The task: find one of 12 crystals of three elements whose minimum direct gap is 2.13 eV, within 0.10 eV. We calculate candidates one by one with LDA in SIESTA.

For each candidate, earlier calculations provide the formation energy. We list these values below.

| candidate | structure | formation energy (eV/atom) |
|---|---|---|
| Ca4Te3Se | Pm-3m | −1.84 |
| TiSi2O6 | C222 | −3.17 |
| MgPbSe2 | R-3m | −0.93 |
| ZnSnO2 | I4mm | −1.54 |
| Mg5HgTe6 | P3m1 | −0.71 |
| PbZrO3 | cubic perovskite | −2.84 |
| GePbC2 | P-4m2 | 1.10 |
| AuIrS2 | R-3m | −0.38 |
| NbAlO4 | C2/m | −3.23 |
| LiTaO3 | R-3c | −3.14 |
| MgGe2O4 | Imma | −2.06 |
| MgHg2S3 | Pmn2_1 | −0.76 |

Earlier results for crystals of three elements show that those with a higher formation energy mostly have a smaller minimum direct gap. We use this to guide the choice.

Mg5HgTe6 goes first. It gives 1.23 eV.

The result lies below the target. The next candidate needs a lower formation energy. We take Ca4Te3Se (−1.84 eV/atom) and get 1.47 eV.

Below the target. Next comes PbZrO3, with a lower formation energy of −2.84 eV/atom. It gives 2.35 eV.

We need a lower value, so we move to a higher formation energy. MgGe2O4 has −2.06 eV/atom and gives 2.19 eV.

This is within the tolerance of the target, and the search stops after four runs.